### Search for a prescribed longitudinal speed of sound among crystals that contain carbon

Which of 12 crystals that contain carbon has a longitudinal speed of sound of 4.5 km/s, within 0.2 km/s? We calculate the longitudinal speed of sound one candidate at a time with MACE-MPA-0 in MACE. For guidance, the mean atomic mass of each candidate is listed:

```
candidate           mean atomic mass (u)
Ge2Sn2Pb3C3 (P3m1)                   104
Hf2BC (R-3m)                          95
Ta2NbMoC4 (C2/m)                      75
HfCo3C2 (P6/mmm)                      63
Ti3SnC (Pm-3m)                        55
TaWSiC (C2/m)                        101
NbVC2 (P-6m2)                         42
Zr4SeC2S (P-6m2)                      62
Si7Ge7SnC (R3m)                       52
Si6Ge2SnC3 (Cm)                       39
ZnCo3C (Pm-3m)                        51
Ti5C2N3 (R-3m)                        31
```

Among crystals that contain carbon, a higher mean atomic mass has mostly gone with a lower longitudinal speed of sound in earlier results, and this guides the search.

Ge2Sn2Pb3C3 is tried first, with a longitudinal speed of sound of 3.2 km/s. To raise the result, the next candidate has a lower mean atomic mass: Hf2BC at 95 u, yielding 5.6 km/s. Linear estimation suggests a mean atomic mass of about 99 u. Among those left, TaWSiC (101 u) is closest, with a result of 5.4 km/s. No untried candidate has a mean atomic mass between 101 u and 104 u, the interval implied by the results so far and by the rule guiding the search. The search therefore ends without a match. The closest result is 5.4 km/s, for TaWSiC.